The search looked for a maximum zone-centre phonon frequency without LO shift of 354 cm⁻¹, within 20 cm⁻¹, among 13 crystals that contain silicon. Each candidate was calculated in turn in UPET at the PET-MAD-S 1.6 level.

The following table gives the known mean atomic mass of each candidate.

```
candidate	mean atomic mass (u)
SiGe3 (C2/m)	61.5
Mo2Si3Ge (P4mm)	58.1
Pd2SiSn (Pmn2_1)	89.9
Si10Ge5C (P1)	41.0
SiGe (Pmma)	50.4
SiPbP2 (P3m1)	74.3
Zr3Si3N8 (R3)	33.6
HfTi5Si6 (Pmmm)	48.9
NbWSi2Ge2 (P4mm)	79.7
Si4GeSnN8 (R3m)	29.7
Si5Sn7 (Pm)	80.9
HfSiC2 (Pm)	57.6
SiGe3 (P3m1)	61.5
```

Among crystals that contain silicon, a higher mean atomic mass had mostly gone with a lower maximum zone-centre phonon frequency without LO shift in earlier results. The choice was guided by this.

First, Zr3Si3N8 was taken, giving a maximum zone-centre phonon frequency without LO shift of 911 cm⁻¹. A candidate with a higher mean atomic mass was needed because the result was too high. Si5Sn7, with 80.9 u, gave 447 cm⁻¹. To bring the value down, Pd2SiSn was calculated next, its mean atomic mass being 89.9 u and thus higher. The result was 345 cm⁻¹. This crystal matched the target of 354 cm⁻¹, and the search was ended after three runs.